## Finding a crystal with a set minimum direct gap among crystals that contain rhodium

The task is to find, among 8 crystals that contain rhodium, one whose minimum direct gap is 1.349 eV, within 0.030 eV. Candidates are calculated one after another with HSE06@PBE in GPAW 26.7.0. The geometries were taken from an earlier relaxation with PBE. The mean atomic masses of all candidates are available beforehand and listed here:

| candidate | mean atomic mass (u) |
|---|---|
| RhF3 (R-3c) | 40.0 |
| MgZnRh4O8 (F-43m) | 45.0 |
| Zr2Rh2BiSb (R3m) | 119.8 |
| ZnRh2O4 (spinel) | 47.9 |
| CaRh2O4 (spinel) | 44.3 |
| Rh2S3 (R-3c) | 60.4 |
| ZnCdRh4O8 (F-43m) | 51.2 |
| Rh2O3 (R-3c) | 50.8 |

The choice is guided by earlier results for crystals that contain rhodium, where a higher mean atomic mass mostly went along with a smaller minimum direct gap. The first candidate is Rh2O3, with a minimum direct gap of 2.179 eV. The value is above the target. A higher mean atomic mass is therefore sought, and Rh2S3 (60.4 u) is calculated next, giving 1.335 eV. This is the crystal we were looking for, so the search ends here.